## Which biaxial strain in its plane gives Sc2TeSe2 (single layer) the wanted minimum direct gap

The goal is the biaxial strain in its plane that brings the minimum direct gap of Sc2TeSe2 (single layer) to 1.38 eV, with a tolerance of 0.01 eV. The runs use LDA in FLEUR MaX-R8.1. Before these calculations, we relax all crystal structures with PBEsol. The available runs cover 0, +1.2, +2.4 and +3.6 % and no other settings.

The search begins at +3.6 %, with a result of 1.41 eV.

An extreme setting gives the first value, and that value is too high. The search therefore continues on the one remaining side with +1.2 %, which returns 1.34 eV.

The last two runs, joined by a straight line, point to roughly +2.6 %. At +2.4 %, the nearest available setting, the result is 1.38 eV.

The result matches the target of 1.38 eV within the tolerance, and the search stops after three runs.

The table below lists all runs described above in the order in which they were made.

| strain (%) | minimum direct gap (eV) |
|---|---|
| 3.6 | 1.41 |
| 1.2 | 1.34 |
| 2.4 | 1.38 |